# Screening of crystals of four elements for maximum zone-centre phonon frequency without LO shift

The search seeks, among 16 crystals of four elements, one with a maximum zone-centre phonon frequency without LO shift of 182 cm⁻¹ to within 20 cm⁻¹, calculating each candidate in turn with PET-MAD-S 1.6 in UPET. The mean atomic mass of each candidate is already known:

| candidate | structure | mean atomic mass (u) |
|---|---|---|
| Al3Ga3AsP5 | P3m1 | 43.3 |
| MgZn2Te2Se | P3m1 | 81.5 |
| MgSnTeSe | P4/mmm | 87.4 |
| Ga2InSbN2 | P3m1 | 67.3 |
| Ga5SbAsP3 | R3m | 63.8 |
| YScGaN3 | C2/c | 40.9 |
| Ta2PN2Cl | Pc | 76.1 |
| TiInCN | R3m | 47.2 |
| ZnIrRuSn | P4mm | 119.3 |
| LiGaPdCl6 | P-31c | 44.0 |
| MgZrAlIr | F-43m | 83.7 |
| Be3Cd4Te6Se | R3m | 94.4 |
| K2GeSnCl6 | P4/mmm | 48.2 |
| La4MgHgSe8 | I-4 | 100.9 |
| ZrTiSiGe | Pm | 60.0 |
| Nb2GeSnO8 | Cmm2 | 42.1 |

In earlier results for crystals of four elements, those with a higher mean atomic mass mostly showed a lower maximum zone-centre phonon frequency without LO shift. Candidates are chosen with this in mind.

1. The first candidate, K2GeSnCl6, gives a maximum zone-centre phonon frequency without LO shift of 245 cm⁻¹.
2. The value is too high. Ga5SbAsP3 is calculated next, because its mean atomic mass of 63.8 u is higher. The result is 372 cm⁻¹.
3. The value for Ga5SbAsP3 runs against the expected trend, and mean atomic mass alone does not determine the outcome. To lower the result, MgSnTeSe, with a higher mean atomic mass of 87.4 u, is calculated next: 173 cm⁻¹.

This meets the target of 182 cm⁻¹ within the tolerance, so the crystal is the one looked for.